The question is at which biaxial strain in the (110) plane the density of Fe2CoNi (P4/mmm) reaches 8.84 g/cm³, within 0.03 g/cm³. We answer it with PBEsol calculations in VASP 6.6.1. The settings we can actually compute are -4.5, -3, -1.5 and 0 %, and no others.

Run one, at -3 %: 9.03 g/cm³.

So far the result is too high. The physics helps here: stretching a crystal usually lowers its density. Following that, we run -1.5 % and obtain 8.85 g/cm³.

That is within the tolerance, so the search stops here.